Calculations with r2SCAN in the unnamed plane-wave code were used to find the biaxial strain in the (001) plane at which ZnTe (zinc blende) has a minimum direct gap of 1.557 eV, within 0.010 eV. Runs can be performed at 0, +0.8, +1.6 and +2.4 %, and at no other setting.

At 0 %, the first calculation gave 1.790 eV. The search began at an extreme setting. That run gave a value above the target. All remaining candidates therefore lie on one side. The next run, at +0.8 %, gives 1.711 eV. A straight line through the last two runs reaches the target at about +2.36 %. The nearest available setting is +2.4 %, which gave 1.560 eV. This meets the tolerance. In total, the search required three runs.